Goal: find the strain along [001] under uniaxial stress at which the volume per atom of ZrRuP (Pnma) equals 14.983 Å³ to within 0.006 Å³. Method: PBEsol calculations in the unnamed plane-wave code. For this question, the set of allowed settings is fixed: -1, -0.5, 0, +0.5 and +1 %.

The first setting tried is 0 %, which gives 14.955 Å³. At this point the result is too low. It is known that stretching a crystal usually gives it more volume. Applying this, the next setting is +1 %, and the run gives 15.015 Å³. A linear estimate from the last two runs puts the target near +0.47 %. We use the closest available setting, +0.5 %. It gives 14.984 Å³. The result meets the target of 14.983 Å³ within the tolerance. The search stops here.